Which of 12 lead-doped crystals has a substitution energy of 8.0 eV, within 0.3 eV? You calculate the substitution energy for one candidate at a time with PBEsol in VASP 6.6.1. Earlier calculations give the change in volume per atom for every candidate. We collect these values in the following table.

| candidate | crystal structure | defect | change in volume (%) |
|---|---|---|---|
| AuSb2 | Pa-3 | Pb-doped, cell of 24 atoms | 0.39 |
| InAgS2 | Fdd2 | Pb-doped, −1% biaxial strain in the (110) plane, cell of 32 atoms | 2.69 |
| CaCuP | P6_3/mmc | Pb-doped, cell of 24 atoms | 5.68 |
| Al4Bi2O9 | Pbam | Pb-doped, cell of 30 atoms | -0.10 |
| MgAl3 | Cmmm | Pb-doped, cell of 32 atoms | 2.57 |
| AlIn3P4 | P-42m | Pb-doped, −2.4% biaxial strain in the (001) plane, cell of 32 atoms | 2.00 |
| Au3AsS3 | R3c | Pb-doped, cell of 28 atoms | 1.14 |
| BaCuSi2P3 | P2_1/m | Pb-doped, cell of 28 atoms | 3.72 |
| Al2SiO5 | P-1 | Pb-doped, cell of 32 atoms | 7.67 |
| Sc5GaN6 | C2/m | Pb-doped, cell of 36 atoms | 1.41 |
| LaInPd2 | P6_3/mmc | Pb-doped, cell of 32 atoms | 0.35 |
| ScBiO3 | R3c | Pb-doped, cell of 30 atoms | 3.47 |

For lead-doped crystals, previous calculations show that change in volume per atom and substitution energy mostly rise together. A larger change in volume per atom thus points to a higher substitution energy, and we choose accordingly. You start with Pb-doped InAgS2, which gives 0.9 eV. The result lies below the target. You move to a larger change in volume per atom and pick Pb-doped Al2SiO5 (7.67 %), which yields 8.0 eV. The value is close enough to 8.0 eV, so this crystal is the answer.